Among 9 crystals that contain iron, which reaches a volume per atom of 11.7 Å³ to within 0.1 Å³? MACE calculations with MACE-MPA-0, one candidate at a time, will tell. The table gives the known mean atomic mass of every candidate.

```
candidate,mean atomic mass (u)
Fe2Co5 (C2/m),58.1
MnFe2Co3Ni2 (Pmmm),57.6
MnFe2Ni5 (Cmmm),57.5
Fe2CoRh (Heusler),68.4
AlFeBi2O6 (P4/mmm),59.7
MnFePt2 (Pmmm),125.2
Ti3Fe3Sn2 (P-6m2),68.6
Fe2Co6Ni6PdPt (I4mm),69.9
Fe2CoNi3Pt2 (C2/m),92.1
```

Among crystals that contain iron, a higher mean atomic mass has mostly gone with a larger volume per atom in earlier results, and the search uses this.

The first candidate is MnFePt2, with a volume per atom of 14.4 Å³. The result is above the target. We move to a lower mean atomic mass and take Fe2CoNi3Pt2 (92.1 u), which gives 12.7 Å³. From the last two results, a linear estimate puts the target near a mean atomic mass of 72.6 u. The next candidate is therefore Fe2Co6Ni6PdPt, with 69.9 u. It gives 11.8 Å³. The crystal fits the target 11.7 Å³. The search is finished.